Among 12 crystals that contain magnesium, the one with a Young's modulus of 113.69 GPa, within 3.00 GPa, is sought. The Young's modulus is calculated for one candidate at a time with MACE-MPA-0 in MACE. The volume per atom of each candidate, known from earlier calculations, is listed in the following table.

```
candidate          structure  volume per atom (Å³)
MgGeSn2O6                 R3                 12.65
Mg2ZnCuO4             P4/mmm                  9.78
BaMg2Hg3O6              C2/m                 16.87
Mg2Sn           antifluorite                 25.91
MgCu3O4                Pm-3m                  9.51
MgZn3O4                 P3m1                 12.35
Mg2ZnCd3Te2Se4            Cm                 30.11
MgZn3Si4O12               C2                 11.63
Li2LuMg              Heusler                 22.24
MgCd3O4                 P3m1                 15.84
LiMg2Ag3               P-3m1                 17.88
MgZnSn2O4             P4/mmm                 14.00
```

Earlier results for crystals that contain magnesium show that those with a larger volume per atom mostly have a lower Young's modulus. This was used to guide the choice of candidates.

For MgCd3O4, the first candidate, the Young's modulus is calculated to be 61.92 GPa. Since the value is too low, the search moves to a smaller volume per atom. For MgCu3O4, with 9.51 Å³, 121.83 GPa is obtained. From a linear estimate, a volume per atom of about 10.37 Å³ is expected to give the target. The calculation is therefore performed for Mg2ZnCuO4 (9.78 Å³), the closest remaining candidate, giving 203.01 GPa. Contrary to the expected trend, the value for Mg2ZnCuO4 lies further from the target. This shows that the volume per atom is not the only relevant factor, and further candidates are calculated. As the value exceeds the target, a candidate with a larger volume per atom is chosen, namely MgZnSn2O4 (14.00 Å³), which yields 42.33 GPa. A linear estimate from the two most recent results points to a volume per atom of about 12.13 Å³. The nearest remaining candidate is MgZn3O4, with 12.35 Å³, for which 113.10 GPa is obtained. As this value lies within the tolerance of the target, the search among the crystals was concluded with this candidate.